The Young's modulus is calculated with SevenNet-l3i5 in SevenNet for one candidate at a time, until one of 10 crystals that contain gallium gives 66.8 GPa within 4.0 GPa. Earlier calculations give the following values of mean nearest-neighbour distance for the candidates.

```
candidate	structure	mean nearest-neighbour distance (Å)
Ga4InN5	Imm2	1.9882
Ga4In2Sb4AsP	Pm	2.5761
MgGa2Se2S2	C2	2.3749
AlGa2InSb4	Cm	2.7077
MgGaInO4	R3m	2.0089
Al2Ga3InP6	Pm	2.3933
AlGaS3	R-3	2.3962
La3GaO	Pm-3m	2.7325
GaIn2Sb3	P3m1	2.7895
AlGaCu	half-Heusler	2.5112
```

Among crystals that contain gallium, a larger mean nearest-neighbour distance has mostly been found together with a lower Young's modulus in earlier calculations, and the search is guided accordingly.

For Ga4In2Sb4AsP, the first candidate, the Young's modulus comes out as 51.4 GPa.

This is too low, so a crystal with a smaller mean nearest-neighbour distance is taken next: AlGaCu, with 2.5112 Å. It gives 65.8 GPa.

With two runs made in total, this crystal is identified as the one sought.